Using SevenNet-l3i5 in SevenNet, we search for the pressure at which the lattice parameter c of V2CuAuSe4 (P-6m2) equals 15.8157 Å to within 0.0300 Å. Here the choice is limited: a run can be performed at 0, 5, 10 and 15 GPa, and at no other setting.

At 0 GPa, the first calculation gives a value of 15.6159 Å. A value that is too low at an end of the range tells us which way to go, since settings exist on one side only. The next step is 5 GPa, and this run gives 15.8036 Å. Since this is within the tolerance of the target, the search ends at this point.